I want to find the biaxial strain in the (010) plane at which Al6Ni5Pd (C2/m) has an in-plane stress of −1.055 GPa, within 0.200 GPa. For this I use PBEsol in CP2K. My calculations are limited to the following settings: -1.5, -0.75, +0.75 and +1.5 %.

I begin at −1.5 %, which gives −2.025 GPa. So far the result is too low, and I know that more stretching needs more tensile stress. That points me to −0.75 %. It gives −0.946 GPa. This is near enough to −1.055 GPa, and the search is finished. Interpolated between the runs, the setting for exactly −1.055 GPa comes to about −0.826 %.